Calculations with SevenNet-l3i5, performed in SevenNet 0.13.0, are used to locate the share of Nb replaced by Ta at which Nb3Co3SiGe2 (P-62m) has a volume per atom of 14.034 Å³, within 0.009 Å³. Within this study, a crystal can be computed at 0, 33.3, 66.7 and 100 % only.

A first calculation at 0 % yields 14.092 Å³. With the extreme setting of the first run giving too high a result, every remaining candidate lay on a single side of it. Of these, 33.3 % was tried next, and the calculation returned 14.055 Å³. Drawing a straight line through the last two points places the target near 52 %. The run is made at 66.7 %, the nearest possible setting, and returns 14.009 Å³. None of the available settings reproduces 14.034 Å³ within the tolerance. The two adjacent settings 33.3 % and 66.7 % give results on either side of it. The closest is 33.3 %, at 14.055 Å³, while a straight line drawn between the two results crosses the target at approximately 49 %.